# Finding a given density within crystals that contain iridium

Target: a density of 6.953 g/cm³, within 0.400 g/cm³. Candidates: 10 crystals that contain iridium. Method: PBE in VASP, one candidate per run. The candidates and their known mean atomic masses:

```
candidate,structure,mean atomic mass (u)
Pt4Ir,I4/m,195
NiPdIr2Si4,Pm,83
CoIrSi4,P4/mmm,61
FeIr3,Cu3Au type,158
IrRu3,R-3m,124
Sr2Ti2GaIr4,C2/m,123
GaIr2Sb,P-6m2,144
Ag4Pt3Ir,P-6m2,151
PdPt2IrSi4,Pm,100
IrRu2MoO8,Pmmm,52
```

For crystals that contain iridium, earlier results show mean atomic mass and density mostly rising together. A higher mean atomic mass therefore points to a higher density.

The first run, on Sr2Ti2GaIr4, yields 9.482 g/cm³.

Too high, so the search moves to a lower mean atomic mass and takes PdPt2IrSi4 (100 u), which yields 11.061 g/cm³.

The result for PdPt2IrSi4 moved away from the target, against the rule of thumb, so the mean atomic mass is not all that counts. The search goes on. Since the result lies above the target, CoIrSi4 comes next, with a lower mean atomic mass of 61 u. Its value is 7.103 g/cm³.

This crystal fits the target, and no further candidates are needed.